The mean nearest-neighbour distance of Cu2SnS3 (Cc) is to be brought to 2.350 Å, within 0.002 Å, by choosing the biaxial strain in the (001) plane. PBE calculations in VASP are used. The possible settings are -2.4, -1.2, 0, +1.2 and +2.4 %. Values between them were not calculated.

A first calculation at -2.4 % yields 2.314 Å. So far the value was too low. The search moved to 0 % because stretching a crystal usually moves its atoms apart. This run gave 2.337 Å. A straight line through the last two runs reaches the target at about +1.4 %. The nearest available setting is +1.2 %. It gives 2.349 Å. The value is within the tolerance of the target, so the search stopped.